**Screening of films with (100) faces for a specified ionisation energy**

We require a crystal, from 13 films with (100) faces, whose ionisation energy is 5.146 eV (tolerance 0.070 eV). Each candidate is calculated in turn with CP2K at the LDA level. All structures were first relaxed at the PBE level. Values of band gap from earlier calculations are available for all candidates and are given here.

| candidate | crystal structure | film | band gap (eV) |
|---|---|---|---|
| Al2AsP(100) | P-4m2 | 13.9 Å | 0.864 |
| ZnHg4Te5(100) | I-4m2 | 7.0 Å | 0.886 |
| ZrTiO4(100) | I-4m2 | 7.8 Å | 2.806 |
| ZrSO(100) | P4/nmm | 19.9 Å | 1.059 |
| Zn3Cd2TeSe4(100) | Imm2 | 4.2 Å | 1.966 |
| YCrO3(100) | Pnma | 11.2 Å | 0.370 |
| Sc4Se2SO3(100) | C2 | 4.4 Å | 1.583 |
| Al3Ga2As2P3(100) | Imm2 | 7.9 Å | 1.271 |
| KLaTi2O6(100) | I-42m | 8.3 Å | 2.152 |
| In5AsP4(100) | I-4m2 | 6.4 Å | 0.549 |
| Ga2In3As4P(100) | Imm2 | 4.2 Å | 1.150 |
| SiGe6(100) | C2/m | 16.3 Å, H-capped | 0.545 |
| AlGa2P3(100) | Imm2 | 11.7 Å | 1.147 |

Earlier results for films with (100) faces show that those with a larger band gap mostly have a higher ionisation energy. This guides the choice of candidates.

We began with Sc4Se2SO3(100), which gives 5.556 eV.

The value exceeds the target. We therefore moved to Ga2In3As4P(100), whose band gap is smaller at 1.150 eV, and obtained 5.205 eV.

That matches the target of 5.146 eV, so this is the crystal being looked for.